**Setting the strain normal to the plane of W3MoS8 (Imm2) by varying the biaxial strain in the (010) plane**

The biaxial strain in the (010) plane at which the strain normal to the plane of W3MoS8 (Imm2) reaches 0.921 %, within 0.090 %, is sought by calculations with PET-OMat-S+D3(BJ) in UPET. No settings other than -2, -1, +1 and +2 % were considered in the runs.

The search is started at -1 %, which gives 0.442 %.

So far the value is too low. -2 % is tried next, since a crystal that is stretched in a plane usually gets thinner across it. It gives 0.943 %.

The target of 0.921 % is met within the tolerance, and the search is stopped.